I search 10 arsenic-doped crystals for a change in volume per atom of 0.95 %, allowing 0.09 %. One candidate at a time, I compute the change in volume per atom with PBEsol in the unnamed plane-wave code. From earlier calculations, the candidates have the following distances to the site's neighbours.

| candidate | crystal structure | defect | mean distance to neighbours (Å) |
|---|---|---|---|
| GaN | zinc blende | As-doped, cell of 54 atoms | 2.24 |
| ZnS | R3m | As-doped, cell of 30 atoms | 2.38 |
| Cd5HgS6 | P3m1 | As-doped, cell of 36 atoms | 2.57 |
| Si3Ge4C3 | R3m | As-doped, cell of 30 atoms | 2.14 |
| RuTeSe | Pmn2_1 | As-doped, cell of 24 atoms | 2.52 |
| Sn | I4/mmm | As-doped, cell of 32 atoms | 3.60 |
| ZnCu2SiS4 | Pmn2_1 | As-doped, cell of 32 atoms | 2.33 |
| Ge3Sn5 | P-43m | As-doped, cell of 32 atoms | 2.72 |
| Cd3SeS2 | Cm | As-doped, cell of 36 atoms | 2.57 |
| PdPt3Si3Ge | Pm | As-doped, cell of 32 atoms | 2.70 |

I choose using a trend from earlier results for arsenic-doped crystals: where the distance to the site's neighbours is larger, the change in volume per atom is mostly smaller. I start with As-doped GaN, whose change in volume per atom comes out as 2.94 %. To bring the value down I need a larger distance to the site's neighbours, so I calculate As-doped Ge3Sn5 (2.72 Å) and find 0.73 %. A straight line through the last two results puts the target at a distance to the site's neighbours of about 2.67 Å. Of the crystals left, As-doped PdPt3Si3Ge comes nearest (2.70 Å), and it gives 0.97 %. The result is within the tolerance, so this is the crystal I wanted.